Finding the biaxial strain in the (0001) plane that gives AlGa3O6 (R3) a chosen volume per atom

At which biaxial strain in the (0001) plane does the volume per atom of AlGa3O6 (R3) reach 9.837 Å³, within 0.030 Å³? Calculations with MACE-MPA-0 in MACE answer the question. Calculations are available only at -1, 0, +1 and +2 %.

Starting at 0 %, the result is 9.634 Å³.

The value found up to this point is too low. Stretching a crystal usually gives it more volume, so the search moves to +2 %, where the result is 9.887 Å³.

The results at 0 % and +2 % bracket the target. The next setting, +1 %, lies between them and gives 9.759 Å³.

The settings +1 % and +2 % are neighbours, and the target of 9.837 Å³ lies between their results, yet neither result falls within the tolerance. The closer of the two is +2 %, with 9.887 Å³. A straight line between the two results would reach the target at about +1.6 %.